We have 9 crystals of space group R-3m. We want one whose minimum direct gap is 1.9 eV, give or take 0.1 eV. Candidates are calculated one by one with TPSS in VASP. Before these calculations, each crystal structure had been relaxed with r2SCAN.

We start from the mean atomic mass, which is known for all candidates:

```
candidate,mean atomic mass (u)
NaTaN2,58.0
TaAgN2,79.2
HfSnO4,60.2
B,10.8
HfTiO4,48.4
TaAuN2,101.5
GeC,42.3
TaCuN2,68.1
MgZnO2,30.4
```

Earlier work on crystals of space group R-3m helps here. In those crystals, the minimum direct gap mostly falls as the mean atomic mass rises. So we pick candidates accordingly.

TaAuN2 comes first. Its minimum direct gap is 0.4 eV. Too low. The next candidate should have a lower mean atomic mass. We take NaTaN2 (58.0 u), which gives 1.1 eV. A lower mean atomic mass should bring the value up. So we try MgZnO2, at 30.4 u. The result is 3.0 eV. A straight line through the last two results puts the target at a mean atomic mass of about 46.4 u. Of the candidates left, HfTiO4 comes nearest, at 48.4 u, and it gave 2.0 eV. So this crystal is the one sought. We stop here.